The question here is at which thickness of a film with (11-20) faces the electron affinity of MgZnO2 (R-3m) reaches 4.10 eV, to within 0.02 eV. We answer it with PBE calculations in CP2K. Before these calculations, the structures had been relaxed with another method, PBEsol. Runs were not possible at arbitrary settings. We could use 4.5, 6, 7.5 and 9 Å and no others.

Our first calculation is at 6 Å. The result is 3.87 eV. The value is below the target. With only one point we cannot yet say in which direction to move, so we try 9 Å next and get 3.76 eV. The change went in the wrong direction, so the next run is at 4.5 Å, on the opposite side, giving 4.10 eV. The value is within the tolerance, which completes the search after three runs.